## Adjusting pressure to obtain a given lattice parameter a for NbSnO4 (Cmmm)

Using SevenNet 0.13.0 with SevenNet-0, I determine at which pressure the lattice parameter a of NbSnO4 (Cmmm) is 6.75 Å, to within 0.01 Å. The protocol allows runs at 0, 3, 6 and 9 GPa and at no other settings.

Run 1 is at 0 GPa. It gives 6.83 Å. The last run left the value too high. Given that pressure usually shortens the lattice parameters, the next setting should be 6 GPa. With it I get 6.78 Å. The linear estimate from the last two runs is about 9.6 GPa. The closest setting is 9 GPa. It gives 6.75 Å. With this the target is met, and I close the search after three runs.